# Selection among crystals of four elements of a crystal with a prescribed effective hole mass

The aim is to identify, among 9 crystals of four elements, one with an effective hole mass of 0.181 mₑ within 0.040 mₑ. The candidates are calculated one after the other with PBE in VASP 6.6.1.

Earlier calculations provide the band gap for every candidate. These values are collected in the following table.

```
candidate,band gap (eV)
MgZnSeS (Pmm2),1.971
SiGePbO6 (P2),1.488
NaLaZr2O6 (I-42m),3.675
Cs3SbAsCl9 (P3m1),2.504
Zn6Te3Se2S (P31m),0.386
Si5SnPbC5 (P3),1.082
ZrMoH2O6 (R-3),1.507
AlGa5As3P3 (Pm),0.954
Sr2ZrPbO6 (Amm2),0.679
```

Among crystals of four elements, earlier results indicate that the effective hole mass is mostly larger where the band gap is larger. The candidates are selected with this in mind.

For the first candidate, NaLaZr2O6, the calculation gives 1.270 mₑ.

To lower the result, a crystal with a smaller band gap is required, and Cs3SbAsCl9, with 2.504 eV, is selected. It gives 1.224 mₑ.

A crystal with a smaller band gap is needed because the last value is too high. The choice falls on SiGePbO6 (band gap 1.488 eV), which gives 3.173 mₑ.

For SiGePbO6, the result departs from the target instead of approaching it. The band gap therefore cannot be the sole guide, and the search goes on. Since the value exceeds the target, a candidate with a smaller band gap is chosen, namely Zn6Te3Se2S (0.386 eV). The calculation yields 0.205 mₑ.

Since this value lies within the tolerance, the crystal is identified as the one that was sought, four runs having been made in all.